Aim: find the biaxial strain in the (001) plane at which ZnCd3O4 (P-43m) has a strain normal to the plane of −0.89 %, within 0.20 %. Method: r2SCAN+rVV10, run in the unnamed code. The choice is restricted to -1, -0.5, +0.5 and +1 %.

First run at +1 %: the result is −1.75 %. The value so far is too low. Since a crystal that is stretched in a plane usually gets thinner across it, the next setting is +0.5 %, on the side this points to. It gives −0.84 %. This is close enough, and the search ends.